Goal: a lattice parameter b of 6.337 Å for AuPO4 (C2/c), within 0.080 Å, by adjusting the share of O replaced by Se. All runs use r2SCAN in the unnamed plane-wave code. The available settings are 0, 4.17, 6.25 and 12.5 %. I cannot run the calculation at any other value.

My first run is at 0 % and gives 5.753 Å. Because the first run, at the end of the range, gave a value that was too low, I could only move in one direction. I chose 4.17 % and obtained 6.301 Å. With that, the target is met and no further runs are needed.